Finding the pressure that gives C (Im-3m) a chosen width of the top valence band

At which pressure does the width of the top valence band of C (Im-3m) reach 4.64 eV, within 0.01 eV? Calculations with PBEsol in the unnamed plane-wave code answer this. Calculations are available only at -2, -1, 0, 0.3, 1.5, 3, 5, 7.5 and 10 GPa.

A first run at 0 GPa yields 4.49 eV.

The value is too low. With one run the direction is unknown, so a second is made at 1.5 GPa, giving 4.52 eV.

Through the last two results, a straight line meets the target at about 7.50 GPa, so the next run is at 7.5 GPa. It gives 4.61 eV.

The last two runs, joined by a straight line, point to about 9.50 GPa. At 10 GPa, the nearest available setting, the value is 4.64 eV.

This meets the target of 4.64 eV within the tolerance after four runs.